At which biaxial strain in the (0001) plane does the mean nearest-neighbour distance of Si3Ge2Sn (P3m1) come to 2.4157 Å, within 0.0005 Å? I answered this with calculations using WC in Quantum ESPRESSO 7.5. Only -0.5, 0, +0.5 and +1 % can be used as settings.

Starting at 0 %, I obtain 2.4094 Å. At this point the result was too low. It is known that stretching a crystal usually moves its atoms apart, so the next run used +1 % and gave 2.4156 Å. The value is within the tolerance, so the search was complete after two runs.